Here the task is to tune the pressure until the lattice parameter c of AlP (wurtzite) is 6.2530 Å, within 0.0080 Å. The runs are done with PBEsol in VASP 6.6.1. The settings you can choose from are 0, 2, 4 and 8 GPa, and nothing in between can be run.

The first run, at 0 GPa, gives 6.3388 Å.

At this point the result is too high, and pressure usually shortens the lattice parameters. The search therefore continues with 2 GPa, which yields 6.2936 Å.

A straight line through the last two runs reaches the target at about 3.8 GPa. The nearest available setting is 4 GPa, which gives 6.2524 Å.

The result is within the tolerance, and the search is finished after three runs.